Among 11 crystals of three elements I want to find one with a band gap of 3.065 eV, within 0.100 eV. The band gap is computed with TASK in GPAW for one candidate after another. The geometries used here come from an earlier relaxation with HSE06, which is a different method.

The following table gives the mean atomic mass of the candidates, which is known beforehand.

```json
[
  {"candidate": "CuBiS2 (I-42d)", "mean atomic mass (u)": 84.2},
  {"candidate": "BaCu2O2 (I4_1/amd)", "mean atomic mass (u)": 59.3},
  {"candidate": "Mg2TeS (Cm)", "mean atomic mass (u)": 52.1},
  {"candidate": "BiVO4 (I4_1/amd)", "mean atomic mass (u)": 54.0},
  {"candidate": "BaZrN2 (P4/nmm)", "mean atomic mass (u)": 64.1},
  {"candidate": "Mg2GeO4 (I-42d)", "mean atomic mass (u)": 26.5},
  {"candidate": "GaAgTe2 (I-42d)", "mean atomic mass (u)": 108.2},
  {"candidate": "Ba3Se2S (Immm)", "mean atomic mass (u)": 100.3},
  {"candidate": "ScAgS2 (I-42d)", "mean atomic mass (u)": 54.2},
  {"candidate": "Mg5TeSe4 (I4/m)", "mean atomic mass (u)": 56.5},
  {"candidate": "ZnGeO3 (R-3)", "mean atomic mass (u)": 37.2}
]
```

Within crystals of three elements, earlier results point to a trend: the mean atomic mass and the band gap mostly move in opposite directions. I choose the next candidate with this in mind.

1. To begin, I calculate BaZrN2 and obtain a band gap of 1.907 eV.
2. The value falls short, so I look for a lower mean atomic mass and pick ZnGeO3, at 37.2 u. Its result is 4.132 eV.
3. A straight line through the last two results puts the target at a mean atomic mass of about 50.1 u. Of the crystals left, Mg2TeS comes nearest, at 52.1 u, and it gives 4.080 eV.
4. The result is too high. The next candidate should have a higher mean atomic mass, so I take BaCu2O2, with 59.3 u, and obtain 2.148 eV.
5. A linear estimate from the last two runs gives a mean atomic mass of about 55.9 u. The closest candidate still available is Mg5TeSe4, at 56.5 u, and it comes out at 3.641 eV.

I was aiming for 3.065 eV. By the guiding rule and what I have computed, the mean atomic mass of the crystal I am after should lie between 56.5 u and 59.3 u. None of the remaining candidates sits in that interval, so I end the search. The closest was Mg5TeSe4, at 3.641 eV.